# Which biaxial strain in the (0001) plane gives the target mean nearest-neighbour distance in Sb (R-3m)

Runs in CP2K with PBE+D3 are used to find the biaxial strain in the (0001) plane at which the mean nearest-neighbour distance of Sb (R-3m) comes to 2.932 Å, to within 0.002 Å. The available settings are -2, -1, 0, +1 and +2 %, and no others.

A first run is made at 0 %. It gives 2.953 Å. So far the result is too high. It is known that stretching a crystal usually moves its atoms apart. The search therefore moves to -1 %, which gives 2.941 Å. A straight line through the two latest points meets the target at roughly -1.7 %. Next is -2 %, the nearest available, giving 2.931 Å. This lies close enough to the target of 2.932 Å, and the search stops after three runs.

For reference, the runs above in the order they were made.

| strain (%) | mean nearest-neighbour distance (Å) |
|---|---|
| 0 | 2.953 |
| -1 | 2.941 |
| -2 | 2.931 |